## Tuning the film height of SrBi2O4 (single layer) by biaxial strain in its plane

At which biaxial strain in its plane does the film height of SrBi2O4 (single layer) reach 6.59 Å, within 0.01 Å? Calculations with PBE in SIESTA answer this. The data set covers -0.75, 0, +0.75 and +1.5 % and no other settings.

We start at 0 %. This gives 6.72 Å. This is too high. One run does not show which way to go, so a second run is made at -0.75 %. It gives 6.78 Å. By a straight line through the last two points, the target lies at about +1.62 %. Nearest setting: +1.5 %. Result: 6.59 Å. This is close enough to 6.59 Å. The search is complete.

Below is the full list of runs, in the order they were made.

```
strain (%)	height (Å)
0	6.72
-0.75	6.78
1.5	6.59
```